Minimum direct gap of Hf2Se3S (P3m1) as a function of biaxial strain in the (0001) plane

At which biaxial strain in the (0001) plane does the minimum direct gap of Hf2Se3S (P3m1) come to 1.29 eV, within 0.01 eV? Calculations with rev-vdW-DF2 in CP2K give the answer. Results can be looked up for the settings -1, 0, +1 and +2 %, but not for any intermediate setting.

We start at −1 %, which gives 1.21 eV. With the first run at the edge of the range and its value too low, there is just one direction left. We continue with 0 % and obtain 1.25 eV. Drawing a straight line through the last two results, we expect the target at about +1.0 %. The run at +1 %, the nearest setting we can use, gives 1.29 eV. With this result the target of 1.29 eV is met, and the search ends.